I want to find, among 10 crystals that contain lutetium, one with a mean nearest-neighbour distance of 2.98 Å within 0.04 Å. Each candidate is calculated separately with optB88-vdW in SIESTA 5.4.2.

The table lists the mean atomic mass, which I already have for all candidates.

\begin{tabular}{lrr}
\hline
candidate & structure & mean atomic mass (u) \\
\hline
LuHgSn & half-Heusler & 164.76 \\
LuNi2P2C & I4/mmm & 61.05 \\
LuZn & CsCl type & 120.17 \\
LuAlGa2S6 & R3 & 53.38 \\
LuYAl2O6 & P-3m1 & 41.38 \\
Lu2O3 & P-3m1 & 79.59 \\
LuScBr2O2 & P4mm & 68.62 \\
LuSiO & R-3m & 73.02 \\
LuNi2B2C & I4/mmm & 54.33 \\
LiLu4GaS8 & F-43m & 73.79 \\
\hline
\end{tabular}

I choose using a trend from earlier results for crystals that contain lutetium: where the mean atomic mass is higher, the mean nearest-neighbour distance is mostly larger as well.

I begin with LuAlGa2S6 and get a mean nearest-neighbour distance of 2.41 Å. Too low. I move to a higher mean atomic mass and choose LuZn (120.17 u), which gives 2.99 Å. With this I have found the crystal for the target of 2.98 Å after two runs.